The aim here is to find the pressure at which the minimum optical phonon frequency of GaIn2Sb2As (P3m1) reaches 25.0 cm⁻¹, within 0.4 cm⁻¹. The calculations use PBE in the unnamed code. Calculations were possible only at 0, 1.5, 3, 4.5 and 6 GPa.

The first run, at 0 GPa, gives 33.9 cm⁻¹. Because the starting setting was already at the edge of the range, a result that is too high leaves the search with only one direction to move in. Trying 1.5 GPa next gives 32.1 cm⁻¹. Drawing a straight line through the last two results, we expect the target at about 7.4 GPa. The nearest setting we can use is 6 GPa. It gives 25.1 cm⁻¹. Since the result now agrees with the target within the tolerance, no further runs are needed.